In this exercise, we look for the share of Ga replaced by Al at which Ga4In4Se5S3 (Pm) has an effective hole mass of 0.260 mₑ, to within 0.006 mₑ. The calculations use LDA in SIESTA 5.4.2. In this exercise, calculations are limited to 0, 25, 50, 75 and 100 %.

Starting at 25 %, we obtain 0.191 mₑ. That is too low. One run does not show which way to go, so the second run is at 75 %. It gives 0.257 mₑ. That is close enough to the target of 0.260 mₑ, and we stop after two runs.